At which strain along [010] under uniaxial stress does the uniaxial stress of MgCd2Se3 (Cmc2_1) reach 0.160 GPa, within 0.040 GPa? Calculations with PET-OMAD-S in UPET answer this. Only the settings -1, -0.5, +0.5 and +1 % are available for a run, and the search stays within them.

Starting at −1 %, we find −0.363 GPa. So far the value is too low. We know that more stretching needs more tensile stress. This points to −0.5 % as the next setting, and it yields −0.184 GPa.

Drawing a straight line through the last two results, we expect the target at about +0.46 %. The closest setting we can use is +0.5 %, which yields 0.182 GPa. With this value inside the tolerance, no further run is needed.

We now gather the runs described so far into one table, keeping the order in which they are carried out.

\begin{tabular}{lr}
\hline
strain (\%) & uniaxial stress (GPa) \\
\hline
-1 & -0.363 \\
-0.5 & -0.184 \\
0.5 & 0.182 \\
\hline
\end{tabular}